## Screening antimony-doped crystals by maximum gap near the Fermi level

To find a crystal with a maximum gap near the Fermi level of 0.8 eV (within 0.1 eV) among 11 antimony-doped crystals, I ran r2SCAN calculations in VASP 6.6.1, one candidate after another.

Here are the distances to the site's neighbours of the candidates, as known from previous calculations:

```
candidate,crystal structure,defect,mean distance to neighbours (Å)
NaSnN,P6_3mc,"Sb-doped, cell of 24 atoms",2.154
Cd2GeSn2O8,C2/m,"Sb-doped, cell of 26 atoms",2.024
Al2GaIn2P5,R3m,"Sb-doped, cell of 30 atoms",2.613
Si3Bi2O9,P6_3/m,"Sb-doped, cell of 28 atoms",2.015
CaBi2O4,Imma,"Sb-doped, cell of 28 atoms",2.198
Cd4Te3Se,Pmm2,"Sb-doped, cell of 32 atoms",2.763
HfNiSn,half-Heusler,"Sb-doped, cell of 24 atoms",2.610
Cd3HgSe2S2,Pmm2,"Sb-doped, cell of 32 atoms",2.732
Zn4GeSnO8,F-43m,"Sb-doped, cell of 28 atoms",2.241
ZnCu2SiTe4,I-42m,"Sb-doped, cell of 32 atoms",2.555
SiGe2,P3m1,"Sb-doped, cell of 24 atoms",2.609
```

Within antimony-doped crystals, earlier results point to a smaller maximum gap near the Fermi level for those with a larger distance to the site's neighbours in most cases, so I used that as a guide.

Sb-doped Cd3HgSe2S2 was calculated first and gave a maximum gap near the Fermi level of 0.3 eV.

Since the result is below the target, I picked Sb-doped SiGe2, whose distance to the site's neighbours is smaller, at 2.609 Å. It came out at 0.6 eV.

Going by a straight line through the last two results, the target should lie at a distance to the site's neighbours near 2.527 Å. I chose Sb-doped ZnCu2SiTe4 (2.555 Å), the closest of those not yet tried, and got 0.3 eV.

Sb-doped ZnCu2SiTe4 went the wrong way, contrary to the rule of thumb, which shows that the distance to the site's neighbours is not the whole story. Since the result is below the target, I picked Sb-doped Zn4GeSnO8, whose distance to the site's neighbours is smaller, at 2.241 Å. It came out at 0.8 eV.

So this is the crystal in question, and the search ended after four runs.